## Adjusting the share of Zn replaced by Ni to reach a target volume per atom in MgZnO2 (P3m1)

I looked for the share of Zn replaced by Ni at which MgZnO2 (P3m1) has a volume per atom of 12.31 Å³, allowing 0.03 Å³ either way, using SevenNet-0 in SevenNet. Runs are possible only at the following settings: 0, 25, 50 and 75 %.

A first run at 75 % gave a value of 11.46 Å³. 25 % was tried next, because the first run, made at the end of the range of settings, gave a value that was too low and left candidates on one side only. It gave 12.24 Å³. Since the last step helped but did not go far enough, I continued to 0 %, which gave 12.31 Å³. With this result the target is met within the tolerance, after three runs.